This study seeks the pressure that brings the maximum zone-centre phonon frequency without LO shift of TiWTe3Se (P3m1) to 312.0 cm⁻¹, within 0.6 cm⁻¹, by means of rev-vdW-DF2 calculations with VASP 6.6.1. Calculations could be carried out only at 0, 1, 2 and 3 GPa.

At 0 GPa, the first result is 298.8 cm⁻¹.

A result that is too low at the outermost setting leaves only one direction open. The subsequent run therefore used 1 GPa, for which the value was 298.9 cm⁻¹.

The direction was right but the step too small. A run at 2 GPa, further along, gives 310.9 cm⁻¹.

The change was in the correct direction yet insufficient. Continuing to 3 GPa yields 312.4 cm⁻¹.

This falls within the tolerance, and the search is accordingly concluded.

From the interpolated results, exactly 312.0 cm⁻¹ corresponds to a setting of about 2.73 GPa.